Setting the minimum optical phonon frequency of BN (zinc blende) by variation of biaxial strain in the (001) plane

For BN (zinc blende), the biaxial strain in the (001) plane is varied until the minimum optical phonon frequency comes to 979.3 cm⁻¹ within 4.0 cm⁻¹. Method: PBE, program: VASP. Only the settings -2, -1, +1 and +2 % are available for calculation.

The first run is made at -2 %. Result: 1056.7 cm⁻¹. The first run was made at an end of the available range and gave a value that was too high, so only settings on one side remain. +1 % was run next and gave 1005.4 cm⁻¹. A straight line through the last two runs reaches the target at about +2.5 %. The nearest available setting, +2 %, gives 982.0 cm⁻¹. The result lies within the tolerance of the target, so the search was ended after three runs.